# Among crystals of space group C2/m: a crystal with a specified formation energy

The aim is to find, among 12 crystals of space group C2/m, one with a formation energy of -2.1054 eV/atom, to within 0.0700 eV/atom. The formation energy is calculated with LDA in CP2K, one candidate at a time.

The table sets out the volume per atom of every candidate, as known from earlier calculations.

| candidate | volume per atom (Å³) |
|---|---|
| CsYNi4As4 | 19.058 |
| Y2ScGaN4 | 12.080 |
| Mg2Sn3O8 | 12.178 |
| InSbTe2Se | 28.606 |
| Si5Ge | 19.885 |
| Y2ScAlN4 | 11.768 |
| Y2Sc3AlN6 | 11.503 |
| Y2ScInN4 | 12.763 |
| MoSeS | 18.379 |
| Pb5Te4S | 30.325 |
| Mg3Te2Se | 23.953 |
| Cd2Ag3BiO6 | 15.294 |

Earlier results for crystals of space group C2/m show that those with a larger volume per atom mostly have a higher formation energy, which guides the choice. The first candidate is Mg3Te2Se, with a formation energy of -0.9127 eV/atom. As the value is above the target, Y2ScInN4 is chosen next for its smaller volume per atom of 12.763 Å³. It yields -1.6537 eV/atom. Too high, so the search moves to a smaller volume per atom and takes Y2Sc3AlN6, with 11.503 Å³. The result is -2.0663 eV/atom. That matches the target of -2.1054 eV/atom within the tolerance, so this is the crystal looked for, found after three runs.